This search determines which of 17 films with (11-20) faces that contain arsenic reaches an electron affinity of 4.049 eV within 0.050 eV. The electron affinity is obtained with LDA in GPAW, for one candidate per run. The crystal structures were relaxed beforehand with r2SCAN. Values of band gap for all candidates are available from earlier calculations and are given in the table.

```
candidate	crystal structure	film	band gap (eV)
Ga2BSbAs2(11-20)	P3m1	9.7 Å	0.584
AlGa2SbAs2(11-20)	P3m1	8.2 Å	0.866
MgBe2As2(11-20)	P-3m1	7.5 Å	1.117
Al3BiSbAs(11-20)	P3m1	4.3 Å	1.558
Al2AsP(11-20)	R3m	7.9 Å	1.242
SrAl2GaAs(11-20)	P3m1	4.2 Å	0.668
GaInAs2(11-20)	P3m1	4.1 Å	1.671
Ga3AlAs4(11-20)	P3m1	4.0 Å	1.824
GaAlAs2(11-20)	P3m1	8.0 Å	1.477
Ga2AsN(11-20)	R3m	5.4 Å	0.308
AlGa2AsP2(11-20)	P3m1	7.9 Å	1.150
AlGaSbAs(11-20)	R3m	6.3 Å	0.175
CuSiAsS(11-20)	R3m	3.8 Å	1.279
SbAs(11-20)	R3m	10.1 Å	0.172
RbPb2AsBr2(11-20)	P-6m2	8.6 Å	0.726
Ga2InSbAs2(11-20)	P3m1	4.3 Å	1.334
RbAsF6(11-20)	R-3	11.4 Å	5.257
```

Selection rule, valid for films with (11-20) faces that contain arsenic: a larger band gap mostly indicates a smaller electron affinity, according to earlier results. Starting with AlGaSbAs(11-20), the calculation yields an electron affinity of 4.886 eV. To lower the result, Ga3AlAs4(11-20) is chosen, whose band gap is larger (1.824 eV). Its value is 3.799 eV. A straight line through the last two results puts the target at a band gap of about 1.445 eV. Of the remaining candidates, GaAlAs2(11-20) (1.477 eV) comes nearest. It gives 3.983 eV. Linear estimate: target at band gap ≈ 1.353 eV. Nearest remaining candidate: Ga2InSbAs2(11-20), band gap 1.334 eV. Result: 4.000 eV. The result agrees with the target of 4.049 eV within the tolerance. This crystal is therefore the one sought, found after four runs.